### Matching a wanted band gap across crystals that contain tin

Among 9 crystals that contain tin, we look for one with a band gap of 3.52 eV, to within 0.03 eV. Candidates are calculated one after another with rev-vdW-DF2 in CP2K. The crystal structures had been relaxed with r2SCAN+D3(BJ) before these calculations. The following table gives the known mean atomic mass for every candidate.

| candidate | structure | mean atomic mass (u) |
|---|---|---|
| ReSnTe2S2 | Pmn2_1 | 104 |
| Hf2Sn2Se5S3 | Cm | 90 |
| HfSn3S8 | P-3m1 | 66 |
| BaSnF4 | P4/nmm | 55 |
| Sn2SeS3 | P3m1 | 69 |
| ZrHfSn4Se4S8 | Cm | 73 |
| ZrSnSe3S | Pm | 80 |
| ZrSn2Se2S4 | P3m1 | 68 |
| Zr2HfSnS8 | Cm | 61 |

Among crystals that contain tin, a higher mean atomic mass mostly goes with a smaller band gap, as earlier results show. The search uses this to pick candidates. Starting with Zr2HfSnS8, the band gap comes out as 0.63 eV. Below the target: the next choice is BaSnF4, with a lower mean atomic mass of 55 u, giving 3.52 eV. This is the crystal sought. It was found after two runs.